Setting the minimum direct gap of GeO2 (rutile) by varying the biaxial strain in the (001) plane

At which biaxial strain in the (001) plane does the minimum direct gap of GeO2 (rutile) reach 1.313 eV, within 0.008 eV? Runs with PBE+D3(BJ)-ATM in the unnamed code answer this. The choice is limited to -1, -0.5, 0, +0.5 and +1 %, since calculations are possible at these settings and at no others.

At -1 %, the first calculation gives 1.473 eV. The opening run, at the extreme setting, gave a value above the target. That leaves settings on a single side, and -0.5 % came next, with a result of 1.426 eV.

By a straight line through the last two runs, the target lies at about +0.70 %. Taking the nearest setting, +0.5 %, the result is 1.343 eV. Drawing a straight line through the last two results puts the target near +0.86 %. The run at +1 %, the nearest setting, gives 1.308 eV. That result is within the tolerance, and the search stops after four runs.